### Worked solution: matching the mean nearest-neighbour distance of ZnCu2SiTe4 (I-42m) by choice of biaxial strain in the (001) plane

Here I determine the biaxial strain in the (001) plane at which ZnCu2SiTe4 (I-42m) reaches a mean nearest-neighbour distance of 2.6294 Å, within 0.0008 Å, by calculation with optB88-vdW in SIESTA. I can only carry out calculations at 0, +0.8, +1.6 and +2.4 % and at no other setting.

At 0 % I obtain 2.6193 Å. With the value too low, I use the fact that stretching a crystal usually moves its atoms apart and pick +0.8 % next. This gives 2.6244 Å. A straight line through the last two runs reaches the target at about +1.58 %. The nearest available setting is +1.6 %, which gives 2.6295 Å. That is close enough to the target of 2.6294 Å, and I stop.